Using PET-OMAD-S in UPET 0.3.1, we seek the share of S replaced by P for which the mean nearest-neighbour distance of LaS (rock salt) comes to 2.91 Å, allowing a tolerance of 0.01 Å. Runs were possible at 0, 25, 50, 75 and 100 % and at no other settings, which limits the question to these points.

The first run, at 50 %, gives 2.95 Å. Since the value is too high and one point gives no direction, we try 100 % next, which yields 3.00 Å.

A linear estimate from the last two runs points to about 10 %, so we run at 0 %, the closest available setting, and obtain 2.91 Å. That is close enough to the target of 2.91 Å, and the search is complete after three runs.

For reference, the runs discussed so far are gathered below in the sequence in which they were performed.

```
share replaced (%),mean nearest-neighbour distance (Å)
50,2.95
100,3.00
0,2.91
```